This search determines the biaxial strain in the (001) plane that brings the mean nearest-neighbour distance of HfVO4 (Pc) to 1.909 Å (tolerance 0.001 Å). Each run is a PET-OMat-S calculation in UPET 0.3.1. Runs are available only at -3, -2, -1 and 0 %.

We begin at 0 % and obtain 1.936 Å. Because stretching a crystal usually moves its atoms apart, a value that is too high calls for a move toward -1 %. That run gives 1.927 Å.

From the last two runs, a straight line places the target at roughly -3.0 %, so the nearest available setting, -3 %, is run next and gives 1.909 Å. The value falls inside the tolerance, and the search ends here.